Minimum direct gap of MoTeSe (P-6m2) as a function of strain along [1-100] under uniaxial stress

This section records a search for the strain along [1-100] under uniaxial stress at which the minimum direct gap of MoTeSe (P-6m2) equals 0.639 eV to within 0.005 eV. All runs used r2SCAN in VASP. All calculations start from structures that I relaxed earlier with PBE+D3(BJ). Calculations are possible at 0, +0.75, +1.5 and +2.25 % only, and at no other setting.

My first run was at +2.25 %, and the result is 0.602 eV. The first run was at an extreme setting and gave a value that was too low. Only settings on one side of it remain, so I continued with +0.75 %, which gives 0.671 eV.

Taking the last two runs and joining them by a straight line gives about +1.45 % for the target. Running +1.5 %, the closest available, gives 0.636 eV. This is within the tolerance, so I ended the search here.